Using PBEsol in VASP 6.6.1, the lattice parameter c of SiO2 (P3_121) is calculated at several values of the share of Si replaced by C until it comes to 5.47 Å, within 0.04 Å. Possible runs are restricted to the settings 0, 33.3, 66.7 and 100 %.

Starting at 33.3 %, the value comes out as 5.09 Å. That is lower than wanted, but from one run the direction is unclear. A run at 66.7 % gives 4.78 Å. Wrong direction. A run at 0 %, on the opposite side, gives 5.45 Å. Since this lies within the tolerance, the setting is accepted and the search ends.